Target: a volume per atom of 11.7 Å³ for BP (zinc blende), within 0.3 Å³. Calculations with PBE+D3(BJ) in SIESTA search over share of P replaced by N. The search is limited to runs at 0, 33.3, 66.7 and 100 %.

A first calculation at 100 % yields 5.9 Å³. The first run used the extreme setting and gave a value that is too low, so only settings on one side remain. The next is 33.3 %, which gives 9.6 Å³.

The last step went the right way but not far enough. At 0 %, further on, the result is 11.7 Å³. That meets the target of 11.7 Å³ within tolerance. The search stops here, after three runs.